# Tuning the band gap of LaAl2BiO6 (R32) by varying the biaxial strain in the (0001) plane

At which biaxial strain in the (0001) plane does the band gap of LaAl2BiO6 (R32) reach 2.50 eV, within 0.02 eV? Answered by PBE calculations in SIESTA. Relaxation of the structures was done earlier, with PBEsol. Only 0, +1, +2 and +3 % are available as settings.

Start at +3 %, giving 2.47 eV. Too low at the first run, which used the outermost setting. The next run therefore uses +1 % and gives 2.62 eV. Since the target falls between +1 % and +3 %, +2 % is tried. It gives 2.55 eV. +2 % and +3 % are neighbouring settings, and the target of 2.50 eV falls between their results, yet neither result is within tolerance. The search ends without a match. The closest result is 2.47 eV, for +3 %. Linear interpolation puts the target at about +2.6 %.